Screening crystals of four elements for a given minimum direct gap

The search looks among 13 crystals of four elements for one with a minimum direct gap of 1.34 eV, within 0.09 eV. Each candidate is calculated in turn with r2SCAN-L in VASP. The calculations used structures relaxed beforehand with r2SCAN. Each candidate's mean atomic mass is known beforehand, as listed below.

<table>
<tr><th>candidate</th><th>mean atomic mass (u)</th></tr>
<tr><td>Sc2AlGaN4 (I-4)</td><td>30</td></tr>
<tr><td>HfZnCu2S4 (I-4)</td><td>62</td></tr>
<tr><td>YCu3Bi2O6 (C2/m)</td><td>66</td></tr>
<tr><td>CaCu2GeTe4 (I-42m)</td><td>94</td></tr>
<tr><td>Mg4PbSe2S3 (I4mm)</td><td>56</td></tr>
<tr><td>Zn2Ge2Sb3P (C2)</td><td>84</td></tr>
<tr><td>Mg2Ge2Sb3P (C2)</td><td>74</td></tr>
<tr><td>GaInCdO4 (R3m)</td><td>52</td></tr>
<tr><td>InGaZnO4 (R3m)</td><td>45</td></tr>
<tr><td>YCu3Au2O6 (C2/m)</td><td>64</td></tr>
<tr><td>MgGaInO4 (R3m)</td><td>39</td></tr>
<tr><td>BeAg2SnSe4 (I-4)</td><td>82</td></tr>
<tr><td>Cu2ZnSnS4 (I-4)</td><td>55</td></tr>
</table>

In crystals of four elements, the mean atomic mass and the minimum direct gap mostly move in opposite directions, as earlier results show. Those with a higher mean atomic mass thus tend to have a smaller minimum direct gap. This guided the search.

The search starts with Zn2Ge2Sb3P. The result is 0.31 eV. This lies below the target. A lower mean atomic mass is needed. YCu3Au2O6 has 64 u and gives 0.75 eV. From the last two results, a linear estimate gives a mean atomic mass of about 37 u. The next candidate is MgGaInO4, with 39 u. It gives 2.53 eV. A straight line through the last two results puts the target at a mean atomic mass of about 56 u. Of the remaining candidates, Mg4PbSe2S3 comes nearest, with 56 u. It gives 1.32 eV. The crystal meets the condition. The search took four runs.